Finding the pressure that gives AuSn (NiAs type) the density we want

We want the pressure at which the density of AuSn (NiAs type) reaches 11.41 g/cm³, within 0.05 g/cm³, and we find it with MACE-MPA-0 calculations in MACE 0.3.16. We can only run calculations at 0, 1, 2 and 4 GPa, so those are the settings we have to work with.

The first run, at 4 GPa, gives 11.52 g/cm³. Right now we are too high. Here the physics helps: pressure raises the density. That points us to 1 GPa, which gives 11.14 g/cm³. The target falls between what we get at 1 GPa and at 4 GPa. We try 2 GPa, in between, and it gives 11.27 g/cm³. Here the search runs out of settings. 11.41 g/cm³ sits between what 2 GPa and 4 GPa give, and those two are neighbours, but each falls outside the tolerance. The best we have is 4 GPa at 11.52 g/cm³. A straight line between their results crosses 11.41 g/cm³ near 3.1 GPa.